### Finding the pressure at which Ga2TeSe (P-6m2) has a given change in volume per atom

Exercise: at which pressure does the change in volume per atom of Ga2TeSe (P-6m2) reach -5.54 %, within 0.30 %? We answer this with calculations using PBEsol+D3 in SIESTA 5.4.2. A calculation is possible at 1, 2, 3 and 4 GPa, but at no other setting.

The first setting is 1 GPa. The value there is -2.91 %. Step 2. The value from the first run is too high. That run used an end setting, so all remaining settings lie on one side of it. We take 2 GPa next. The result is -5.35 %. This value is close enough to the target of -5.54 %. The search stops here.